Finding a crystal with a given transverse speed of sound among crystals that contain bismuth

The task is to pick, from 9 crystals that contain bismuth, one with a transverse speed of sound of 1.90 km/s, allowing 0.04 km/s either way. The transverse speed of sound of each candidate is calculated with PBEsol in the unnamed code, one at a time. Before starting, it helps to look at the mean nearest-neighbour distance of the candidates, which earlier calculations have already provided.

```
candidate,structure,mean nearest-neighbour distance (Å)
ZrTiCo2Bi2,P-4m2,2.6132
Ti2TaBi,P4/mmm,2.8652
Ba2SrCaCu4Bi4,C2/m,2.9112
InBi,zinc blende,2.9105
Mg2Bi3SbO12,Cmm2,2.0493
In2BiSbTe4,C2/m,3.1239
MgZnBi4O12,Pm,2.0850
BaBi,P-6m2,3.3735
Al2GaCd3Bi3Te3,Cm,2.7202
```

A useful guide here comes from earlier results for crystals that contain bismuth. In these, a larger mean nearest-neighbour distance is mostly found together with a lower transverse speed of sound, and we chose candidates accordingly.

The calculation for Ti2TaBi, the first candidate, gives 2.50 km/s.

The result is above the target. Following the rule of thumb, we turn to a larger mean nearest-neighbour distance and try BaBi (3.3735 Å), which gives 1.44 km/s.

From a linear estimate based on the last two results, a mean nearest-neighbour distance of about 3.1529 Å should reach the target. The best match left is In2BiSbTe4, at 3.1239 Å, which gives 1.89 km/s.

So this is the crystal that was sought, and the search ends at this point.